### Search over biaxial strain in its plane for a chosen band gap in Pt3Te2Se2S2 (single layer)

Runs with PBE0@PBE in GPAW are used to locate the biaxial strain in its plane at which the band gap of Pt3Te2Se2S2 (single layer) equals 1.950 eV, within 0.020 eV. The structures used here were first relaxed with r2SCAN. Settings that can be run are limited to -1, 0, +1 and +2 %.

Starting at 0 %, the result is 1.842 eV. Too low. One run does not show which way to go, so a second run at +2 %: 2.077 eV. A linear estimate gives about +0.9 %. Run at +1 %, nearest possible: 1.963 eV. Search complete after three runs: +1 %, with 1.963 eV.